To see where the Debye temperature of Sc (hcp) comes to 389.34 K within 1.00 K, I varied the pressure and calculated each case with PBEsol in VASP. Runs are possible only at 0, 2, 4 and 6 GPa.

I started at 0 GPa and got 380.02 K.

The value from my first run was too low, and that run had used the last setting available in that direction. That left one side only, so I tried 4 GPa and got 397.92 K.

From a linear estimate based on the last two results, the target should lie near 2.1 GPa. I ran the closest available setting, 2 GPa, and got 389.77 K.

This is close enough to 389.34 K, and the search ended with that run.